Target: a longitudinal speed of sound of 4.11 km/s for CdTe (zinc blende), with a tolerance of 0.05 km/s. We vary the share of Te replaced by S and calculate each case with PET-OMAD-S in UPET. Any run has to use one of 0, 25, 50, 75 and 100 %. Settings in between are not available.

The first calculation is at 50 %, and it gives 3.51 km/s. Too low, and with a single point the direction is unclear. A second run at 75 % gives 3.78 km/s. Good direction, not there yet. Going further to 100 % gives 4.12 km/s. That is within the tolerance, so the search stops here.